The task is to find the biaxial strain in the (0001) plane at which NbN (WC type) has a density of 8.25 g/cm³, to within 0.01 g/cm³. The density is calculated with r2SCAN in the unnamed code. The available settings are -0.5, 0, +0.5 and +1 %, and no other values can be run.

Starting at 0 %, we obtain 8.17 g/cm³. The value so far is too low. Since stretching a crystal usually lowers its density, the next setting to try is -0.5 %, which gives 8.24 g/cm³. That result is close enough to 8.25 g/cm³, and the search stops after two runs.